### Selection of a crystal by volume per atom from crystals of space group P-4m2

The target was a volume per atom of 24.0 Å³, within 0.8 Å³, among 12 crystals of space group P-4m2. Calculations used r2SCAN in GPAW, one candidate at a time. The table below gives the known mean atomic mass of every candidate.

```
candidate  mean atomic mass (u)
Al2SbP                       52
ScAlAs2                      55
AlIrMo6                      99
CsNaMgSe2                    68
GaAlP2                       40
CdZnS2                       60
SiPbC2                       65
GaInAs2                      84
Si2GeSn                      62
InBN2                        38
GeSnPb2                     151
MoSiC2                       37
```

Earlier data on crystals of space group P-4m2 linked a higher mean atomic mass with a larger volume per atom in most cases. This relation, limited to crystals of space group P-4m2, directed the search. First, MoSiC2 was calculated. Its volume per atom came out as 11.7 Å³. Too low. A higher mean atomic mass was sought, and GaInAs2, at 84 u, gave 25.6 Å³. The last two results, joined by a straight line, pointed to a mean atomic mass of about 79 u. Among the remaining crystals, CsNaMgSe2 was closest at 68 u, giving 32.5 Å³. CsNaMgSe2 did not follow the rule of thumb: its result moved away from the target. Factors besides the mean atomic mass played a part, and further candidates were calculated. Since the value exceeded the target, GaAlP2 was chosen for its lower mean atomic mass of 40 u. Its result was 20.6 Å³. A straight line through the two latest results set the target near a mean atomic mass of 48 u, so Al2SbP, at 52 u, was calculated next. It gave 24.7 Å³. Target met by Al2SbP: 24.7 Å³, after five runs.